### Si3Sn (P3m1) and biaxial strain in the (0001) plane: a step-by-step search for a wanted strain normal to the plane

In this example we want to find the biaxial strain in the (0001) plane at which the strain normal to the plane of Si3Sn (P3m1) comes to -0.738 %, within 0.100 %. We answer this with calculations using GFN1-xTB in tblite 0.8.0. Only -2, -1, +1 and +2 % are available as settings for the runs, and any answer must be chosen from among them.

The first run is made at +1 % and gives a value of -0.570 %. With a value that is too high, we can use what physics tells us to pick the next setting. In this case a crystal that is stretched in a plane usually gets thinner across it, which points toward +2 %, and that setting gives -1.045 %. Since +1 % and +2 % are neighbours and the target -0.738 % lies between their results, there is nothing left to try, and neither result is close enough. The best we can offer is +1 %, with -0.570 %. A straight line through the two results reaches the target at roughly +1.4 %.